The task is to find, among 15 point defects in crystals that contain niobium, a crystal with a defect formation energy of 3.484 eV to within 0.200 eV. Each candidate is calculated in turn with PBEsol in Quantum ESPRESSO 7.5. The maximum shift of a host atom of each candidate is known from earlier calculations and is listed in the following table.

| candidate | crystal structure | defect | max. shift of a host atom (Å) |
|---|---|---|---|
| TaNbMo2 | I4/mmm | Mo-on-Ta antisite, −3% biaxial strain in the (001) plane, cell of 32 atoms | 0.02 |
| Nb | bcc | Nb interstitial, cell of 33 atoms | 1.15 |
| Nb3Pt | Pm-3n | Pt vacancy, cell of 31 atoms | 0.04 |
| HfTa2Nb3N6 | Amm2 | C interstitial, cell of 25 atoms | 1.41 |
| ZrNbO4 | P-4m2 | Nb interstitial, −2.4% biaxial strain in the (001) plane, cell of 25 atoms | 0.31 |
| TaNb3N4 | C2 | Ta vacancy, cell of 31 atoms | 0.17 |
| TiNb7N8 | Pmm2 | N vacancy (site 3 of 4), cell of 31 atoms | 0.04 |
| TaNb2N3 | P-6m2 | Ta vacancy, cell of 23 atoms | 0.11 |
| TaNbS2F4 | P4/mmm | Nb-on-Ta antisite, cell of 32 atoms | 0.03 |
| NbMoCN | P3m1 | Nb vacancy, cell of 35 atoms | 0.09 |
| NbAlPb2O6 | Pmm2 | Pb vacancy, cell of 29 atoms | 0.71 |
| NbVC | P3m1 | V-on-Nb antisite, cell of 27 atoms | 0.03 |
| Nb4CN3 | Fmm2 | Nb vacancy (next to 2 C and 4 N), cell of 23 atoms | 0.14 |
| NbMo2 | CdI2 type | Mo-on-Nb antisite, cell of 27 atoms | 0.03 |
| Nb2Mo2CN3 | P3m1 | Mo vacancy (next to 6 N), cell of 31 atoms | 0.18 |

Since earlier results for point defects in crystals that contain niobium show a larger maximum shift of a host atom mostly accompanying a higher defect formation energy, the search among them relied on this tendency.

1. Starting with the Pb vacancy in NbAlPb2O6, the calculated defect formation energy is 3.937 eV.
2. This is too high, so a crystal with a smaller maximum shift of a host atom comes next: the Nb interstitial in ZrNbO4, whose maximum shift of a host atom is 0.31 Å. It gives 3.348 eV.

Its value matches the target of 3.484 eV within the tolerance, so this crystal is the one the search was looking for.